Target: a density of 6.154 g/cm³ for CaCdSn2 (P4/mmm), within 0.010 g/cm³, reached by adjusting the biaxial strain in the (001) plane. Each run is a PET-OMat-S calculation in UPET. No settings other than -1.2, 0, +1.2 and +2.4 % are available for runs.

The first run is made at +1.2 %. Result: 6.079 g/cm³. The value so far is too low. Since stretching a crystal usually lowers its density, 0 % was run next. It gave 6.154 g/cm³. This is within the tolerance of the target, and the search ends.